## Setting the mean nearest-neighbour distance of Be2PtRu (P4/mmm) by variation of shear strain between [100] and [001]

Calculations with PBE, performed in VASP, were used to establish at which shear strain between [100] and [001] the mean nearest-neighbour distance of Be2PtRu (P4/mmm) came to 2.4101 Å within a tolerance of 0.0010 Å. No settings other than 0, +1.2, +2.4 and +3.6 % could be used for the runs.

Starting at +3.6 %, the calculation gave a value of 2.3924 Å.

Because the opening run sat at an extreme of the range and its result fell short of the target, the search continued from the one side left open. Setting +2.4 % was tried next and yielded 2.4015 Å.

From a linear estimate based on the last two runs, the target was expected at about +1.3 %. The next run, at +1.2 %, gave 2.4106 Å.

This value satisfied the tolerance set for the target, and the search finished after three runs in total.